The mean nearest-neighbour distance of NbN (NiAs type) should reach 2.2128 Å within 0.0020 Å. The biaxial strain in the (0001) plane is varied to find the point. Method: PBE, program: CP2K 2026.2. The choice is limited to -2, -1, 0, +1 and +2 %. Runs at other settings are not possible.

The first run is at 0 %. It gives 2.2226 Å.

Stretching a crystal usually moves its atoms apart. The value so far is too high. So -1 % is tried next. It gives 2.2137 Å.

The target was 2.2128 Å. This result is within the tolerance. No further runs are needed.